Biaxial strain in the (001) plane as a means of setting the volume per atom of CoPt3Ge4 (Pm)

Using SevenNet at the SevenNet-l3i5 level, we search for the biaxial strain in the (001) plane at which the volume per atom of CoPt3Ge4 (Pm) equals 16.08 Å³ within 0.01 Å³. Calculations could be carried out only at 0, +0.75, +1.5 and +2.25 %.

The search starts at +0.75 % and returns 15.98 Å³. The value obtained so far is too low. Since stretching a crystal usually gives it more volume, the next run used +1.5 %, which gave 16.04 Å³. From a linear estimate through the last two points, the target is expected near +2.00 %. We therefore run at +2.25 %, the closest available setting, and obtain 16.10 Å³. Results for the neighbouring settings +1.5 % and +2.25 % lie on either side of the target of 16.08 Å³, and neither is within the tolerance. The best available setting is thus +2.25 %, which gives 16.10 Å³. Interpolating linearly between the two results yields an estimate of about +2.00 %.

All runs described above are collected in the table below, in chronological order.

```
strain (%)  volume per atom (Å³)
0.75                       15.98
1.5                        16.04
2.25                       16.10
```